The pressure needed for a target lattice parameter a in Y2PF3 (Cmmm)

For Y2PF3 (Cmmm) we search for the pressure that gives a lattice parameter a of 7.8531 Å within 0.0050 Å. Each run is a PBEsol calculation in VASP. Runs are possible only at 0, 2, 4 and 6 GPa.

Starting point: 0 GPa, which gives 7.8908 Å.

The value so far is too high. Since pressure usually shortens the lattice parameters, the next setting to try is 2 GPa, which gives 7.8507 Å.

This is within the tolerance, and the search is complete after two runs.

Interpolation between our runs puts the exact value of 7.8531 Å at roughly 1.88 GPa.